Using GPAW 26.7.0 with PBEsol, the search determines the biaxial strain in the (001) plane at which the volume per atom of In8CuAu (C222) equals 22.86 Å³, within a tolerance of 0.03 Å³. Calculations are limited to a fixed set of settings, namely -4.5, -3, -1.5 and 0 %.

Starting at 0 %, the workflow obtains 23.25 Å³. The latest result is too high. The next setting is taken from the side indicated by the fact that stretching a crystal usually gives it more volume, so the search proceeds to -1.5 %, where the value is 22.86 Å³. The value is close enough to the target, and the workflow ends the search at this point.